The search covers 10 crystals of three elements. Shear modulus is calculated successively with PET-OMAD-S in UPET until a value within 5.00 GPa of 20.42 GPa is found.

The table lists the mean nearest-neighbour distance of every candidate, taken from earlier calculations.

| candidate | structure | mean nearest-neighbour distance (Å) |
|---|---|---|
| Sn2SeS | P4/mmm | 2.9240 |
| LaYS3 | P3m1 | 2.7755 |
| Mg5Ge3H | I4/mcm | 2.3333 |
| NbAuN2 | R-3m | 2.0419 |
| Sc2InN3 | P3m1 | 2.0975 |
| Zr2HfN3 | I4/mmm | 2.2390 |
| ZrTiN2 | P-6m2 | 2.1725 |
| Cu8SbAs3 | Amm2 | 2.4705 |
| Ca4P2O | I4/mmm | 2.5043 |
| Zn2SeS | R3m | 2.3490 |

Earlier results for crystals of three elements show that those with a larger mean nearest-neighbour distance mostly have a lower shear modulus. This guides the choice of candidates. The search starts with Ca4P2O, which gives 45.79 GPa. This is too high, so a crystal with a larger mean nearest-neighbour distance is next: LaYS3, with 2.7755 Å. It gives 17.63 GPa. Search complete: this crystal meets 20.42 GPa.